Among 13 crystals that contain tin, one with a band gap of 1.9 eV to within 0.1 eV is sought. Candidates are calculated one after another, using PBE in Elk. Structural relaxation preceded the calculations and was carried out with LDA. The mean atomic mass of each candidate is already known and is listed below.

```
candidate	mean atomic mass (u)
Sn2AsI (R-3m)	109.8
SnO2 (fluorite)	50.2
SnO2 (P4_2/mnm)	50.2
SiSn (R-3m)	73.4
SnS2 (I-42d)	60.9
ZrSnO4 (Cmmm)	45.7
GeSn (zinc blende)	95.7
K2SnCl6 (Fm-3m)	45.5
Hf2SiSnO8 (I-4m2)	52.6
TiSnO4 (Cmmm)	38.4
NiCu3Ag2Sn2 (Pm)	87.8
BaSn2Bi2 (P-3m1)	158.5
TiSnO3 (cubic perovskite)	42.9
```

Among crystals that contain tin, a higher mean atomic mass has in earlier results mostly gone with a smaller band gap, and the choice is made accordingly.

The search begins with TiSnO3, which gives 1.0 eV.

This is below the target, so a crystal with a lower mean atomic mass is taken next: TiSnO4, with a mean atomic mass of 38.4 u. It gives 1.9 eV.

This meets the target within the tolerance, and the crystal sought is thus identified.